### Tuning the mean nearest-neighbour distance of Nb3Ag2TeS6 (Amm2) through the biaxial strain in the (001) plane

The target for Nb3Ag2TeS6 (Amm2) is a mean nearest-neighbour distance of 2.521 Å, within 0.003 Å. The setting to find is the biaxial strain in the (001) plane, and r2SCAN calculations in VASP are used for it. Keep in mind that runs are restricted to -3, -1.5, 0, +1.5 and +3 %.

A first run at +1.5 % comes out at 2.510 Å.
The value so far is too low. Since stretching a crystal usually moves its atoms apart, the next setting to try is +3 %. It gives 2.521 Å.
Close enough to the target of 2.521 Å. The search ends after two runs.